# Search for a wanted formation energy among crystals of space group I4_1md

Which of 14 crystals of space group I4_1md has a formation energy of -2.4891 eV/atom, within 0.1000 eV/atom? To answer this, the formation energy is calculated with PBE in the unnamed code for one candidate after another. For each candidate, the volume per atom has been calculated before. These values are collected in the table below.

```
candidate	volume per atom (Å³)
LuAuSeS	23.03
LuCuSeS	20.78
NaLuSeS	23.05
LaNiSi	20.52
HfSnO4	12.76
LaInPb	32.61
ZrHfO4	12.96
LaInSb	31.62
TaMoSi2Ge2	15.04
HfGeO4	11.38
HfVO4	11.41
LuAgSeS	22.74
LaInBi	33.32
LaInAs	28.25
```

Earlier results for crystals of space group I4_1md show that those with a larger volume per atom mostly have a higher formation energy. This guides the choice of candidates. The first candidate is TaMoSi2Ge2, and its formation energy comes out at -0.2657 eV/atom. Since the value is too high, the next choice is HfGeO4, with a smaller volume per atom of 11.38 Å³. The result is -2.4260 eV/atom. This is the crystal the search was looking for.